# Finding the pressure that gives CaS (rock salt) a desired minimum direct gap

We want to find the pressure at which CaS (rock salt) has a minimum direct gap of 4.396 eV, to within 0.006 eV, using HSE06 calculations in PySCF 2.15.1. The geometries used here come from an earlier relaxation with PBEsol. Calculations are available only at the following settings: 0, 1, 2, 3 and 4 GPa.

A first calculation at 0 GPa yields 4.478 eV. Starting at the limit of the range, the first run gave too high a value. The remaining settings all lie on one side of it. Of these, 2 GPa comes next. Its run gives 4.423 eV.

The last two runs, joined by a straight line, suggest about 3.0 GPa. We therefore try 3 GPa, the nearest available setting, which gives 4.395 eV. This is close enough to 4.396 eV to end the search, which took three runs in total.